The question here is which strain along [11-20] under uniaxial stress brings the volume per atom of ZnS (wurtzite) to 18.915 Å³ within 0.020 Å³, and we address it with PBEsol in GPAW 26.7.0. Only the settings -3.6, -2.4, -1.2 and 0 % were available for the calculations, and any answer must be drawn from them.

The search opens with a run at -1.2 %, which gives 19.111 Å³.

The value so far was too high. Because stretching a crystal usually gives it more volume, the next run used -3.6 %, which gave 18.904 Å³. The value is therefore acceptable, and the search concludes after two runs in total.